The strain along [010] under uniaxial stress is sought at which Nb2MoO8 (Cmm2) has a mean nearest-neighbour distance of 1.849 Å, to within 0.001 Å. The mean nearest-neighbour distance is calculated with WC using SIESTA 5.4.2. Runs can be performed at -3.6, -2.4, -1.2 and 0 %, and at no other setting.

Starting at 0 %, the calculation returns 1.862 Å.

It is known that stretching a crystal usually moves its atoms apart. As the value was too high, the search moved to -1.2 %, and the result was 1.858 Å.

Linear estimation from the last two runs places the target near -3.9 %. The closest available setting, -3.6 %, gives 1.849 Å.

With 1.849 Å at -3.6 %, the target of 1.849 Å is met. In total, three runs were made.